Calculations in UPET with PET-OMat-S give the lattice parameter a of one candidate at a time. The search covers 13 crystals with the Heusler structure. The target is 6.7213 Å, within 0.0400 Å.

The mean atomic mass of each candidate is already known:

\begin{tabular}{lr}
\hline
candidate & mean atomic mass (u) \\
\hline
MnGaCo2 & 60.6 \\
Li2CdSn & 61.2 \\
NbMn2Al & 57.4 \\
MnNi2Sb & 73.5 \\
Li2NdSm & 77.1 \\
BeAlCo2 & 38.5 \\
Cu2AgSn & 88.4 \\
Li2CuSn & 49.0 \\
Al2AuPd & 89.3 \\
MnPd2Ge & 85.1 \\
Sc2ZnPd & 65.4 \\
Lu2NiIr & 150.2 \\
ScInAg2 & 93.9 \\
\hline
\end{tabular}

Among crystals with the Heusler structure, a higher mean atomic mass mostly goes with a larger lattice parameter a. Earlier results show this. We use it to pick the next candidate.

We start with Li2NdSm. The result is 7.6108 Å. Too high. We move to a lower mean atomic mass and pick BeAlCo2 (38.5 u). The result is 5.4763 Å. Draw a straight line through the last two results. It reaches the target near a mean atomic mass of 61.0 u. The closest remaining candidate is Li2CdSn (61.2 u), which gives 6.7262 Å. Close enough. This is the crystal with a result near 6.7213 Å, and no more candidates are needed.